# Searching crystals that contain hafnium for a wanted bulk modulus

Among 8 crystals that contain hafnium, the one with a bulk modulus of 50.1 GPa is to be found, to within 4.0 GPa. The candidates are calculated one at a time in SevenNet with SevenNet-0+D3(BJ).

From earlier calculations, the volume per atom is already available for every candidate. These values are shown below.

```
candidate              volume per atom (Å³)
HfPdGe (half-Heusler)                  18.6
ZrHf2Se4S2 (Cm)                        23.2
ZrHf2SnS8 (I-42m)                      20.2
HfSi5N8 (F-43m)                         9.2
HfSnSe2S2 (P2/m)                       23.0
HfTiN2Cl2 (Pmm2)                       17.8
Hf3TiSe8 (P1)                          21.6
HfPtSe4 (P2/m)                         21.7
```

In earlier results for crystals that contain hafnium, crystals with a larger volume per atom mostly showed a lower bulk modulus. Candidates are therefore picked with this trend in mind. First, ZrHf2SnS8 is calculated, and a value of 105.2 GPa is found. The result lies above the target. For this reason ZrHf2Se4S2 is taken next, as its volume per atom is larger (23.2 Å³). A value of 36.8 GPa is obtained. A straight line through the last two results puts the target at a volume per atom of about 22.6 Å³. Of the remaining candidates, HfSnSe2S2 comes nearest, with 23.0 Å³, and gives 33.9 GPa. For HfSnSe2S2, the result moved away from the target rather than towards it. It can be seen that volume per atom is not the only thing that matters. The search is therefore carried on. A smaller volume per atom should bring the value up, so HfPtSe4 is chosen, with 21.7 Å³. Its result is 52.2 GPa. With this crystal the target is reached, so no further candidates need to be calculated.